We search for the share of Al replaced by Sc that brings the lattice parameter c of Al3GaO6 (R3) to 13.12 Å within 0.04 Å, using PBEsol in Quantum ESPRESSO. Runs are available at 0, 33.3, 66.7 and 100 % and at no other setting.

A first calculation at 33.3 % gives 13.35 Å.

This is too high, and one run does not show which way to go, so we try 66.7 % next. It gives 13.47 Å.

The last step goes the wrong way, so we try 0 %, on the other side. It gives 13.13 Å.

The result lies within the tolerance, which ends the search after three runs.